For ZnF2 (rutile), find the strain along [001] under uniaxial stress at which the band gap comes to 4.39 eV within 0.01 eV. Each run is a calculation with r2SCAN in Quantum ESPRESSO. The crystal structures were relaxed beforehand with another method, PBE. Only the following settings are available: -3, -1.5, 0, +1.5 and +3 %.

A first calculation at 0 % yields 4.44 eV. The result lies above the target. To find the direction, a second run is made at +1.5 %: 4.39 eV. The search therefore ends here, after two runs, with a result close enough to 4.39 eV.